Target: a density of 6.923 g/cm³ within 0.300 g/cm³, among 11 crystals of three elements. Each candidate is calculated in turn with PBEsol in VASP 6.6.1.

Known mean atomic mass of the candidates:

| candidate | mean atomic mass (u) |
|---|---|
| MgInGe (half-Heusler) | 71 |
| CdPbS2 (Pmmn) | 96 |
| ZrTeO5 (Amm2) | 43 |
| NaAu2N (P4/mmm) | 108 |
| HfMoN2 (Pmmn) | 76 |
| HfTaSi2 (Pmmm) | 104 |
| Ba3SbN (P6_3/mmc) | 110 |
| CsNO3 (R3m) | 39 |
| Cd5HgSe6 (P3m1) | 103 |
| Zn5CdS6 (P3m1) | 53 |
| V3AsP2 (Cmcm) | 48 |

In earlier results for crystals of three elements, the density is mostly higher where the mean atomic mass is higher. Candidates are chosen accordingly. NaAu2N comes first and gives 8.546 g/cm³. This is too high, so a crystal with a lower mean atomic mass comes next: CdPbS2, with 96 u. It gives 7.006 g/cm³. This crystal meets the target 6.923 g/cm³ within the tolerance and ends the search after two runs.